**Density of Sc2TiAgN4 (P-6m2) as a function of biaxial strain in the (0001) plane**

We want the biaxial strain in the (0001) plane at which Sc2TiAgN4 (P-6m2) has a density of 5.018 g/cm³, with a tolerance of 0.004 g/cm³. Each run is a PET-OMAD-S calculation in UPET. Only the following settings can be used in a run: -1.5, -1, -0.5 and 0 %.

The first setting tried is 0 %, which gives 4.930 g/cm³. At this point the result is too low. It is known that stretching a crystal usually lowers its density. Applying this, the next setting is -1 %, and the run gives 4.988 g/cm³. The linear estimate from the last two runs is about -1.52 %. At -1.5 %, the nearest available setting, the result is 5.018 g/cm³. No further runs are needed, because this value is within the tolerance. In total, the search took three runs.